Calculations with PBEsol in GPAW 26.7.0 were used to find the biaxial strain in the (001) plane at which Si5GeN8 (Pm) attains a minimum direct gap of 4.235 eV, within 0.010 eV. The settings available for the runs are limited to -1.6, -0.8, 0, +0.8 and +1.6 %.

At 0 %, the first calculation yielded 4.175 eV. As the value was too low and the direction of change was not yet known, a second run was made at −1.6 %. It gave 4.265 eV. According to a straight line through the two latest results, the target lies at about −1.07 %. At −0.8 %, the nearest possible setting, 4.237 eV was obtained. This meets the target of 4.235 eV: at −0.8 %, 4.237 eV is obtained. The search required three runs.